For Mn2NiPdSb2 (R3m), the biaxial strain in the (0001) plane is sought at which the volume per atom equals 17.938 Å³ to within 0.030 Å³. The calculations use PBEsol in VASP 6.6.1. Only the settings -1, 0, +1 and +2 % are available for runs.

A first run is made at 0 %. It gives 17.749 Å³. It is known that stretching a crystal usually gives it more volume. With the current value too low, this points to +2 % as the next setting, which gives 18.121 Å³. A straight line through the last two runs reaches the target at about +1.0 %. The nearest setting available is +1 %, which gives 17.931 Å³. This agrees with the target of 17.938 Å³ within the tolerance. The search stops.